We look for a minimum direct gap of 3.98 eV, within 0.10 eV, among 17 crystals of space group R3m. Each candidate is calculated in turn with LAK in VASP. These values rest on structures relaxed earlier with PBEsol.

For every candidate the mean atomic mass is known in advance. It is given in the table below.

```
candidate   mean atomic mass (u)
MgZn4Se5                      68
TiCdBi2                      145
Zn4HgSe2S3                    72
Mg5SeS4                       33
Al2In5Sb7                    106
Cd5Te2SeS2                    96
Sc2O3                         28
Zn2TeS                        73
Cd5SeS4                       77
Ca3SbPO8                      31
CdHgS2                        94
AlBAs2                        47
Ga5As4P                       68
AlGaIn2Sb4                   102
In4As3P                       89
AlGa3AsP3                     50
GaIn3AsP3                     73
```

Among crystals of space group R3m, a higher mean atomic mass has mostly gone with a smaller minimum direct gap in earlier results. The search uses this to pick candidates.

The search begins with GaIn3AsP3, whose minimum direct gap is 0.90 eV. The value falls short, so the next choice is Sc2O3, with a lower mean atomic mass of 28 u. It comes out at 4.20 eV. Through the last two results a straight line suggests a mean atomic mass near 31 u. Ca3SbPO8, at 31 u, is the nearest of the remaining candidates and gives 4.04 eV. The result is within the tolerance. This is the crystal we were searching for.